Among 9 crystals of three elements, the one with a maximum zone-centre phonon frequency without LO shift of 300 cm⁻¹, within 10 cm⁻¹, is sought. The maximum zone-centre phonon frequency without LO shift is calculated with PBE+D3(BJ) in CP2K for one candidate at a time. Before the search, the mean atomic mass of each candidate is already available, as shown in the following table.

```
candidate,structure,mean atomic mass (u)
Al4AsP3,P-43m,34
ZnSiN2,R3m,30
Sb2TeS2,I4/mmm,87
AlInSe3,P6_3/mmc,76
LaAlTe3,I-4m2,110
Al4As3P,P-4m2,45
LiAgO,half-Heusler,44
In2CS,P3m1,68
Au2IBr,Amm2,150
```

In earlier results for crystals of three elements, the maximum zone-centre phonon frequency without LO shift is mostly lower when the mean atomic mass is higher. The selection of candidates is based on this. A first calculation is made for Al4AsP3, yielding 433 cm⁻¹. This result is above the target, so a crystal with a higher mean atomic mass is taken next: Al4As3P, whose mean atomic mass is 45 u. It gives 436 cm⁻¹. The result for Al4As3P moved away from the target, contrary to the rule of thumb, which shows that the mean atomic mass is not the only factor. The search is continued. A higher mean atomic mass is sought in the next candidate because the last result lies above the target. This leads to In2CS, with 68 u, which gives 522 cm⁻¹. The calculation of In2CS does not follow the rule of thumb, as the result moved away from the target. Other factors besides the mean atomic mass are thus involved, and the search continues. A higher mean atomic mass is sought in the next candidate because the last result lies above the target. This leads to LaAlTe3, with 110 u, which gives 308 cm⁻¹. With this result inside the tolerance, the crystal is identified as the one sought, after four runs.